A search through crystals that contain antimony for a given band gap

There are 9 crystals that contain antimony to choose from. We look for one with a band gap of 1.267 eV, within 0.050 eV. The band gap is calculated with rSCAN in GPAW, one candidate at a time. These calculations start from structures relaxed with PBE. Each candidate comes with a known mean atomic mass. Here are the values.

| candidate | mean atomic mass (u) |
|---|---|
| AlB2SbP2 (P3m1) | 38.7 |
| AlSb (wurtzite) | 74.4 |
| Ga2SbAs (P3m1) | 84.0 |
| Na2Ca2SbAs (P4mm) | 53.8 |
| K2CdPbSbP (Pm) | 91.8 |
| AlSb (WC type) | 74.4 |
| Al8SbP7 (Cm) | 34.7 |
| LiTiSnSbO6 (R3) | 39.1 |
| GaInSb2 (R3m) | 107.0 |

Among crystals that contain antimony, a higher mean atomic mass mostly goes with a smaller band gap. This is known from earlier results. It guides the choice of candidates. We start with GaInSb2. The result is 0.000 eV. Too low. We move to a lower mean atomic mass and choose Na2Ca2SbAs (53.8 u). The result is 1.246 eV. This crystal meets the tolerance. The search ends after two runs.